The task was to find a crystal with an effective hole mass of 0.220 mₑ, within 0.050 mₑ, among 10 crystals of two elements. Calculations used PBE in FLEUR, one crystal after another. Before these calculations, the structures were relaxed with PBEsol.

Earlier calculations gave the minimum direct gap of each candidate. The table lists them.

```
candidate    structure  minimum direct gap (eV)
CaSe         rock salt                    2.929
CaCl2         fluorite                    4.840
GaN        zinc blende                    1.780
CsI          rock salt                    4.043
TiO2          fluorite                    1.863
ZnO           wurtzite                    0.824
KCl          rock salt                    5.264
PbCl2         fluorite                    4.009
ZnTe       zinc blende                    1.340
Si7Ge             Pmm2                    0.660
```

Among crystals of two elements, a larger minimum direct gap had mostly gone with a larger effective hole mass in earlier results. We used this to choose.

1. We started with CaCl2. It gave 0.924 mₑ.
2. Above the target. A crystal with a smaller minimum direct gap was needed. We took CaSe (2.929 eV), which gave 0.388 mₑ.
3. A straight line through the last two results put the target at a minimum direct gap of about 2.330 eV. Of the crystals left, TiO2 came nearest, with 1.863 eV. It gave 0.575 mₑ.
4. This time the rule of thumb failed. TiO2 was further from the target. So minimum direct gap was not all that counted, and we continued. With the value too high, Si7Ge follows, with a smaller minimum direct gap of 0.660 eV. It yields 0.208 mₑ.

That result lay within the tolerance. This was the crystal looked for, found after four runs.